Our target is a volume per atom of 12.47 Å³ for Co3NiSi8 (Cmmm), with a tolerance of 0.04 Å³. The setting we vary is the pressure, and each run uses MACE-MPA-0 in MACE 0.3.16. In this workflow the setting can take the values 0, 5, 10 and 15 GPa and nothing in between.

The first run, at 0 GPa, gives 13.04 Å³. So far the result is too high, and pressure lowers the volume per atom. The search therefore moves to 10 GPa, on the side that corrects this, and obtains 12.46 Å³. That is close enough to 12.47 Å³ to fall within the tolerance, and the search stops after two runs. Interpolating between the runs, the value would be exactly 12.47 Å³ at about 9.83 GPa.